This entry records a search for the thickness of a film with (110) faces that brings the density of states near the Fermi level of ZrSi (Cmcm) to 0.985 states/eV per atom, with a tolerance of 0.020 states/eV per atom. Each run uses PBEsol in VASP 6.6.1. Results can only be obtained for 3.5, 7, 10.5 and 13.9 Å.

At 7 Å, the first calculation gives 0.854 states/eV per atom. As the result is too low and the direction is not yet known, a further run is made at 13.9 Å. This gives 0.626 states/eV per atom. Reversing direction, the next run at 3.5 Å gives 0.977 states/eV per atom. With 0.977 states/eV per atom at 3.5 Å, the target of 0.985 states/eV per atom is reached. In total, three runs were made.

For reference, the runs are summarised here in the sequence in which they were made.

| thickness (Å) | DOS within 0.2 eV of the Fermi level (states/eV per atom) |
|---|---|
| 7 | 0.854 |
| 13.9 | 0.626 |
| 3.5 | 0.977 |